The aim here is to find the biaxial strain in the (001) plane that gives TaW2Mo (P2/m) a Fermi velocity of 7.49 ×10⁵ m/s, within 0.02 ×10⁵ m/s. All runs use PBE, in VASP. These calculations start from structures relaxed with PBEsol. The available runs are limited to 0, +0.75, +1.5 and +2.25 %.

A first run is made at 0 %. The result is 7.60 ×10⁵ m/s. Too high a result at the end of the range leaves only one direction open. The first run gave such a result. The next run therefore uses +0.75 %. It yields 7.49 ×10⁵ m/s. This meets the target of 7.49 ×10⁵ m/s within the tolerance. The search is complete.